**Picking a crystal by its change in volume per atom: a look at point defects in crystals that contain selenium**

The search is for one of 13 point defects in crystals that contain selenium with a change in volume per atom of -2.50 %, give or take 0.10 %. Each candidate is calculated in turn with rev-vdW-DF2 in VASP 6.6.1. The table below collects the distance to the site's neighbours of each candidate, taken from earlier calculations.

```
candidate,crystal structure,defect,mean distance to neighbours (Å)
Pb2SeS,P4mm,"Sb-doped, cell of 32 atoms",2.942
W2Mo2Te5Se3,P3m1,"Sb-doped, cell of 36 atoms",2.793
Ga4Se3S,P3m1,12.5% Hg,2.696
NbSe2,P-6m2,"As-doped, cell of 36 atoms",2.591
Hf3Te3Se2S,P3m1,16.7% Cl,2.665
TiSnSe2S2,P3m1,"Cl-doped, cell of 24 atoms",2.756
Ge4TeSe2S,Pm,"I-doped, cell of 32 atoms",3.041
Mo2Te3Se,P3m1,8.33% As,2.530
W4Te2Se3S3,P3m1,"Cl-doped, cell of 36 atoms",2.486
Hf2Se3S,P3m1,"Nb-doped, cell of 24 atoms",2.579
ZrHf3Se5S3,Cm,"Br-doped, cell of 24 atoms",2.784
Mo4Te6SeS,Pm,"Bi-doped, cell of 24 atoms",3.056
Ga2In2Se3S,P3m1,"Mn-doped, cell of 32 atoms",2.426
```

Among point defects in crystals that contain selenium, a larger distance to the site's neighbours has mostly gone together with a larger change in volume per atom in earlier results. That helps decide which candidate to try.

1. The search begins with Nb-doped Hf2Se3S, giving -1.77 %.
2. The result is above the target, so we turn to a crystal with a smaller distance to the site's neighbours, namely Mo2Te3Se with 8.33% As (2.530 Å), which gives -2.57 %.

So this is the crystal we set out to find, and it took two runs to get there.